Calculations with vdW-DF3-opt1 in Quantum ESPRESSO 7.5 were run on one candidate at a time to find which of 10 crystals that contain aluminium had a band gap of 0.34 eV, within 0.04 eV. The crystal structures had been relaxed with r2SCAN before these calculations.

Each candidate is listed below with its mean atomic mass, which was known before the search.

```json
[
  {"candidate": "InAlSb2", "structure": "Pmn2_1", "mean atomic mass (u)": 96},
  {"candidate": "Al2In2SbP3", "structure": "Amm2", "mean atomic mass (u)": 62},
  {"candidate": "Ti4Al5Ag", "structure": "P4/mmm", "mean atomic mass (u)": 43},
  {"candidate": "V2AlBiO8", "structure": "P-1", "mean atomic mass (u)": 39},
  {"candidate": "Al2CuAgTe4", "structure": "I-4", "mean atomic mass (u)": 92},
  {"candidate": "InAlN2", "structure": "Pmn2_1", "mean atomic mass (u)": 42},
  {"candidate": "Ta2AlC", "structure": "P6_3/mmc", "mean atomic mass (u)": 100},
  {"candidate": "Al2CuAgTe4", "structure": "Ama2", "mean atomic mass (u)": 92},
  {"candidate": "Ti4AlRu5", "structure": "P4/mmm", "mean atomic mass (u)": 72},
  {"candidate": "AlCu3Pt4", "structure": "I4/mmm", "mean atomic mass (u)": 125}
]
```

Earlier results for crystals that contain aluminium showed that those with a higher mean atomic mass mostly had a smaller band gap. This guided the choice of candidates.

The first calculation, for V2AlBiO8, gave 1.97 eV.

The result was above the target, so the next candidate had a higher mean atomic mass. This was Ta2AlC (100 u), which gave 0.00 eV.

To bring the value up toward the target, Al2CuAgTe4 (I-4) was taken next for its lower mean atomic mass of 92 u. The result was 1.03 eV.

The last two results, joined by a straight line, suggested a mean atomic mass of about 97 u. The next run was therefore for InAlSb2, at 96 u, and gave 0.33 eV.

This crystal was accepted as the one sought, which ended the search.